Target: a shear modulus of 73 GPa, within 5 GPa. Candidates: 13 crystals of space group P-3m1. Method: PET-OMAD-S in UPET 0.3.1, one candidate per run.

Each candidate has a volume per atom from earlier calculations. These are listed below.

| candidate | volume per atom (Å³) |
|---|---|
| CrW2O9 | 12.98 |
| ZnSn2Se3 | 23.36 |
| ZrTi2Os3 | 15.33 |
| Hf2AlRu3 | 15.37 |
| HfTi2C2N | 10.47 |
| GaIn2Te3 | 27.50 |
| Lu2ScIn9 | 22.83 |
| HfMoC2 | 11.51 |
| CuPtSn2 | 19.24 |
| Cs3BrCl2 | 35.14 |
| MgPb2SeS2 | 23.66 |
| Ge3SeS2 | 19.82 |
| Mg2PbSe2S | 21.86 |

Previous results on crystals of space group P-3m1 indicate that the shear modulus is mostly lower when the volume per atom is larger. This trend directs the search.

First, HfTi2C2N is calculated. Result: 176 GPa.

The result exceeds the target. Next comes ZnSn2Se3, whose volume per atom is larger at 23.36 Å³. Result: 21 GPa.

Linear estimate from the last two results: a volume per atom of about 19.04 Å³. The closest remaining candidate is CuPtSn2, at 19.24 Å³. Result: 37 GPa.

Too low. A crystal with a smaller volume per atom is chosen, ZrTi2Os3 (15.33 Å³), and gives 104 GPa.

A straight line through the two latest results gives a volume per atom of about 17.14 Å³. Hf2AlRu3 comes nearest with 15.37 Å³, and its result is 98 GPa.

After five runs, the search stops without a result. The target was 73 GPa. The results and the search rule place the volume per atom of the wanted crystal between 15.37 Å³ and 19.24 Å³, and none of the remaining candidates has a volume per atom in this interval. The nearest value came from Hf2AlRu3, at 98 GPa.